This entry searches 13 crystals that contain indium for one whose minimum optical phonon frequency is 26.4 cm⁻¹ to within 4.0 cm⁻¹. Candidates are calculated one after another with PBEsol, using GPAW.

The table below lists the bulk modulus for each candidate, taken from earlier calculations.

| candidate | bulk modulus (GPa) |
|---|---|
| Ga2InSb3 (I-4m2) | 48.5 |
| Sc2InN3 (Immm) | 202.2 |
| GaIn3Sb4 (Pmm2) | 45.8 |
| In4SeC2S (I-4) | 83.9 |
| AlInBi2 (P-4m2) | 39.8 |
| Al2InSbAs2 (I-4m2) | 60.4 |
| InCuSeS (Pmm2) | 70.0 |
| Al3In2P5 (Imm2) | 79.0 |
| VInC2 (R3m) | 148.3 |
| Ga2InAs3 (P3m1) | 64.6 |
| In3AuP2Te2 (P-4m2) | 58.4 |
| Al2InAs2P (Cm) | 71.1 |
| In3As2P (C222_1) | 59.7 |

Earlier results for crystals that contain indium show that those with a higher bulk modulus mostly have a higher minimum optical phonon frequency, and this guides the choice of candidates. The calculation for VInC2, the first candidate, yields a minimum optical phonon frequency of 131.7 cm⁻¹. To bring the result down, a crystal with a lower bulk modulus is needed, and AlInBi2, with a bulk modulus of 39.8 GPa, gives 27.3 cm⁻¹. The value is close enough to the target of 26.4 cm⁻¹, so the search ends with this crystal.